Which of 13 crystals of space group Cc has a maximum zone-centre phonon frequency without LO shift of 900.6 cm⁻¹, within 30.0 cm⁻¹? Each candidate is calculated in turn. The calculations use r2SCAN in the unnamed plane-wave code. Each candidate already has a calculated volume per atom. The values are as follows.

\begin{tabular}{lr}
\hline
candidate & volume per atom (Å³) \\
\hline
TiGeP2O & 20.528 \\
Ca2MgS3 & 27.951 \\
GaCuSiO4 & 11.256 \\
Al2TeSeS & 27.320 \\
Ca2MgSe3 & 31.982 \\
MgCd2Se3 & 27.945 \\
ZnCd2Se3 & 26.626 \\
BeCd2Se3 & 24.235 \\
Al2S3 & 21.900 \\
Ca2MgTe3 & 40.518 \\
TiGeN2O & 15.369 \\
Sb2TeSeS & 33.643 \\
Ga2TeSeS & 27.572 \\
\hline
\end{tabular}

The candidates are crystals of space group Cc. For such crystals of space group Cc, earlier results link a larger volume per atom with a lower maximum zone-centre phonon frequency without LO shift in most cases. The choice relies on this link. A first calculation for Ca2MgSe3 gives 271.4 cm⁻¹. That is too low. The next candidate has a smaller volume per atom. It is TiGeN2O, with a volume per atom of 15.369 Å³. It gives 893.7 cm⁻¹. This is the crystal sought. The search is complete.